### Target lattice parameter a of VN (WC type): determination of the share of N replaced by C

Calculations with PBE in VASP determine the share of N replaced by C at which the lattice parameter a of VN (WC type) comes to 2.7668 Å, within 0.0010 Å. Runs can be performed at 0, 5.56, 12.5 and 25 % and at no other setting.

The first run, at 5.56 %, gives 2.7468 Å.

Too low. One run gives no direction, so a second is made at 25 %: 2.7662 Å.

The result is within the tolerance, so the search stops here, after two runs.